Calculations with PBEsol+D3 in GPAW 26.7.0 are used to find at which biaxial strain in the (0001) plane the band gap of ZnBeS2 (R3m) equals 2.808 eV, within 0.020 eV. The calculations start from structures that had already been relaxed with r2SCAN. Calculations are available only at -1.6, -0.8, 0, +0.8 and +1.6 %.

A first run at 0 % yields 2.738 eV. The value is too low, and a single run does not tell which direction to take, so a second run follows at -1.6 %, giving 2.545 eV. The last two runs, joined by a straight line, point to about +0.58 %. The nearest setting on offer is +0.8 %. It gives 2.819 eV. The target is reached within the tolerance, and the search finishes here.